Aim: find the biaxial strain in the (001) plane at which ZrSO (P4/nmm) has a strain normal to the plane of 0.61 %, within 0.10 %. Calculations with LDA in CP2K. Settings that can be run are limited to -1.5, -0.75, +0.75 and +1.5 %.

At +1.5 % the first run gives -1.08 %. With the value too low, -0.75 % is taken next, since a crystal that is stretched in a plane usually gets thinner across it. Obtained: 0.56 %. That meets the target 0.61 % within tolerance. Search stopped after two runs.